This workflow searches for the biaxial strain in the (0001) plane that brings the density of WS2 (P6_3/mmc) to 7.884 g/cm³ (tolerance 0.020 g/cm³). Each run is a PBE+D3(BJ) calculation in VASP 6.6.1. Only the settings -3, -2, -1 and 0 % are available for runs in this workflow.

A first calculation at -2 % returns 8.152 g/cm³.

Because stretching a crystal usually lowers its density and the current value is too high, the workflow selects 0 % as the next setting. It returns 7.882 g/cm³.

The result is close enough to 7.884 g/cm³, and the search stops here after two runs.

For reference, interpolating between runs places exactly 7.884 g/cm³ at around -0.01 %.